This search targets a band gap of 1.06 eV (within 0.01 eV) for AlCuSe2 (I-42d) by varying the biaxial strain in the (100) plane. All runs use PBEsol in SIESTA. The settings available to me were -2, -1, 0, +1 and +2 %, and I have no results in between.

At 0 %, the first calculation yields 1.09 eV.

Since the result is too high and one run does not indicate the direction, I add a run at +1 %, which gives 1.06 eV.

The result agrees with 1.06 eV within the tolerance, which concluded the search. In total I made two runs.